Let's find which of 14 crystals of space group P3m1 reaches a shear modulus of 25.03 GPa, within 0.60 GPa. The shear modulus of each candidate comes from Stillinger-Weber in LAMMPS, one at a time.

From earlier calculations, we already know the mean nearest-neighbour distance of each candidate:

| candidate | mean nearest-neighbour distance (Å) |
|---|---|
| Cd4Te2SeS | 2.6472 |
| Hg8Se3S5 | 2.5527 |
| Zn5CdSe6 | 2.4623 |
| Zn3CdS4 | 2.3548 |
| Cd6TeS5 | 2.5430 |
| Cd4Hg2Te5Se | 2.7539 |
| Zn6TeS5 | 2.3660 |
| Cd3Hg3Te4Se2 | 2.7141 |
| Zn5CdTe3Se3 | 2.5302 |
| Zn5HgTe5S | 2.5783 |
| Zn6Hg2SeS7 | 2.3722 |
| Cd3Hg5S8 | 2.5311 |
| Hg6TeS5 | 2.5536 |
| Zn5Hg3S8 | 2.3708 |

So for crystals of space group P3m1, the earlier results suggest a rule: when the mean nearest-neighbour distance is larger, the shear modulus is mostly lower. We use that to pick candidates.

1. For the first run we take Zn3CdS4 and get 31.47 GPa.
2. We're over the target, so the next candidate should have a larger mean nearest-neighbour distance. Zn5CdTe3Se3 has 2.5302 Å, and it comes out at 27.98 GPa.
3. If we draw a straight line through the last two points, the target sits at a mean nearest-neighbour distance near 2.6785 Å. The closest remaining candidate is Cd4Te2SeS, at 2.6472 Å, which gives 25.12 GPa.

This is close enough to the target of 25.03 GPa, so the search can stop with this crystal.